For CsPbBr3 (cubic perovskite), the band gap depends on the strain along [001] under uniaxial stress. We look for the setting that gives 1.03 eV, within 0.02 eV, using PBEsol in GPAW 26.7.0. The available settings are limited to -4.5, -3, -1.5 and 0 %. Other settings cannot be computed.

We start at 0 %. The result is 1.36 eV.

The first setting tried was the outermost one available. The value it produced was too high. Only one direction is left open. The next run uses -3 % and returns 1.16 eV.

Drawing a straight line through the last two results, we expect the target near -4.9 %. We run at -4.5 %, the closest setting available, and obtain 1.03 eV.

The run at -4.5 % gives 1.03 eV, which is close enough to 1.03 eV. The search ends after three runs.